Target: a mean nearest-neighbour distance of 2.1510 Å for W2MoN3 (P-6m2), within 0.0010 Å. Setting: biaxial strain in the (0001) plane. Method: PBEsol in Quantum ESPRESSO 7.5. Calculations are available only at -2, -1, 0, +1 and +2 %.

At 0 %, the result is 2.1576 Å. Because stretching a crystal usually moves its atoms apart, a result that is too high points to -1 %. That setting gives 2.1514 Å. The target is reached within the tolerance. In total, two runs were made.